### Matching a set formation energy within crystals that contain lead

The search covers 9 crystals that contain lead and seeks a formation energy of -1.59 eV/atom, within 0.01 eV/atom, using revPBE+D3(BJ) in SIESTA for one candidate after another. The table below gives the known mean atomic mass for all candidates.

<table>
<tr><th>candidate</th><th>structure</th><th>mean atomic mass (u)</th></tr>
<tr><td>Cs2SnPbIBr5</td><td>Pmmm</td><td>112</td></tr>
<tr><td>Cs2GePbI6</td><td>P4/m</td><td>131</td></tr>
<tr><td>Cs2SnPbI5Br</td><td>Pmmm</td><td>131</td></tr>
<tr><td>CsPbI3</td><td>P4/mbm</td><td>144</td></tr>
<tr><td>CsPbI2Br</td><td>Pmmm</td><td>135</td></tr>
<tr><td>Cs2SnPbI4Br2</td><td>Pmmm</td><td>126</td></tr>
<tr><td>Cs2SnPbI6</td><td>P4/mmm</td><td>135</td></tr>
<tr><td>CsPbI2Br</td><td>P4/mmm</td><td>135</td></tr>
<tr><td>Cs2SnPbBr6</td><td>P4/mmm</td><td>107</td></tr>
</table>

For crystals that contain lead, earlier results link a higher mean atomic mass to a higher formation energy in most cases. The choice of the next candidate follows this trend.

Cs2SnPbIBr5 comes first and gives -1.69 eV/atom. The value is too low, so Cs2SnPbI4Br2, with a higher mean atomic mass of 126 u, comes next and gives -1.59 eV/atom. This crystal meets the target of -1.59 eV/atom, so no further candidate follows.